This section searches for the uniaxial strain along z that brings the width of the top valence band of Al2O3 (corundum) to 0.78 eV, to within 0.01 eV, using PBE calculations in the unnamed code. Calculations can be run only at the settings -3, -2.25, -1.5, -0.75 and 0 %, so the answer has to be taken from among these values.

The first run, at 0 %, gives 0.60 eV.

A result below the target from the first run, made at an extreme setting, leaves only one side of the range to explore. The search therefore moves to -0.75 %, where the value is 0.66 eV.

The last two results, joined by a straight line, reach the target at about -2.25 %. A run at -2.25 %, the nearest setting, gives 0.78 eV.

Since this falls within the tolerance, the search is complete after three runs.